**The strain along [0001] under uniaxial stress required for a target mean nearest-neighbour distance in Sc2AlIn2N5 (R3m)**

We sought the strain along [0001] under uniaxial stress at which the mean nearest-neighbour distance of Sc2AlIn2N5 (R3m) reaches 2.209 Å within 0.001 Å, using PBEsol calculations in VASP. Calculations are available only at the following settings: -2.25, -1.5, -0.75 and 0 %.

The first run, at 0 %, gives 2.214 Å.

Because stretching a crystal usually moves its atoms apart, a value that is too high indicates on which side the target lies. The next run was therefore made at -1.5 % and yielded 2.208 Å.

This agrees with the target of 2.209 Å within the tolerance, and the search ends after two runs.

Interpolated between the runs, exactly 2.209 Å would be attained at roughly -1.250 %.